Screening films that contain oxygen for a wanted electron affinity

The question here is which of 13 films that contain oxygen has an electron affinity of 5.279 eV, within 0.100 eV. We calculate the electron affinity for one candidate at a time with r2SCAN+D3(BJ) in the unnamed code. For each candidate, the band gap is already known from earlier calculations:

| candidate | crystal structure | film | band gap (eV) |
|---|---|---|---|
| Sc4Se2SO3(100) | C2 | 4.4 Å | 2.1 |
| ScInCdO4(11-20) | R3m | 8.5 Å | 2.0 |
| BaBiClO2(100) | Cmcm | 5.8 Å | 3.1 |
| KClO3(11-20) | R3m | 8.6 Å | 5.8 |
| Ag2SeO4(001) | Fddd | 9.4 Å | 1.3 |
| Na2Be2O3(001) | P2_1/c | 9.8 Å | 3.8 |
| RbSrCO3F(11-20) | P-6m2 | 13.2 Å | 4.3 |
| Sr2HfSnO6(100) | I4/m | 11.3 Å | 3.3 |
| LaSbO4(100) | Pbcn | 8.1 Å | 3.1 |
| CdSO4(100) | Pmn2_1 | 6.5 Å | 3.7 |
| YTaO4(010) | P2/c | 5.5 Å | 5.3 |
| ScTaO4(010) | P2/c | 5.7 Å | 4.6 |
| InGaZnO4(11-20) | R3m | 6.6 Å | 2.1 |

In earlier results for films that contain oxygen, the crystals with a smaller electron affinity were mostly the ones with a larger band gap, so we use the band gap to guide the search. We start with ScTaO4(010), which gives 2.962 eV. That is too low, so we pick a crystal with a smaller band gap next: Sc4Se2SO3(100), whose band gap is 2.1 eV. It gives 3.453 eV. Too low, so the next candidate should have a smaller band gap. We take Ag2SeO4(001) (1.3 eV) and get 5.328 eV. So this crystal matches within the tolerance, and the search stops here.